We look for the pressure at which BaZr2PbO6 (P4/mmm) has a lattice parameter c of 8.270 Å, within 0.007 Å. The runs use SevenNet-0+D3(BJ) in SevenNet. The available settings are 0, 3, 6 and 9 GPa. No other settings can be run.

First run: 0 GPa, giving 8.411 Å. The current value is too high, and pressure usually shortens the lattice parameters. We therefore try 3 GPa and get 8.360 Å. From the last two runs, a straight line hits the target at roughly 8.3 GPa. At 9 GPa, the closest setting, the result is 8.269 Å. The result meets the tolerance. We stop here.